To determine at which strain along [110] under uniaxial stress the mean nearest-neighbour distance of KNbO3 (P4mm) comes to 2.0852 Å (within 0.0007 Å), we performed a series of r2SCAN calculations with the unnamed plane-wave code. Runs can be carried out only at -2.25, -1.5, -0.75 and 0 %, with no intermediate settings.

We began at 0 %, which yields 2.0924 Å. With the current value too high, the choice of the next setting follows from the fact that stretching a crystal usually moves its atoms apart. Accordingly, -1.5 % is calculated next and yields 2.0855 Å. The result lies close enough to 2.0852 Å to fall within the tolerance, and no further runs are needed.